**Finding the strain along [0001] under uniaxial stress at which HfN (NiAs type) reaches a chosen mean nearest-neighbour distance**

For HfN (NiAs type), the task is to find the strain along [0001] under uniaxial stress at which the mean nearest-neighbour distance comes to 2.2481 Å, give or take 0.0006 Å. The runs were done with PBEsol in GPAW 26.7.0. Since the calculations can only be done at -2.25, -1.5, -0.75 and 0 %, the question really comes down to which of these settings gets closest.

A first run at 0 % gives 2.2561 Å. The current result is too high, and stretching a crystal usually moves its atoms apart. Putting those two together, the next setting to try was -1.5 %. It gave 2.2482 Å. That is within the tolerance, so the search stops here.